Calculations with PBEsol in the unnamed code serve to find the strain along [0001] under uniaxial stress at which the density of TiTa2NbCo8 (R3m) equals 11.046 g/cm³ within 0.009 g/cm³. Runs could be performed at -1.6, -0.8, 0, +0.8 and +1.6 % and at no other settings.

The search starts at -1.6 %, which gives 11.230 g/cm³.

It is known that stretching a crystal usually lowers its density. As the current value is too high, the next run uses 0 % and gives 11.141 g/cm³.

By a linear estimate from the last two runs, the target lies at about +1.71 %. The nearest setting, +1.6 %, yields 11.049 g/cm³.

The result meets the target of 11.046 g/cm³ within the tolerance, so the search stops here.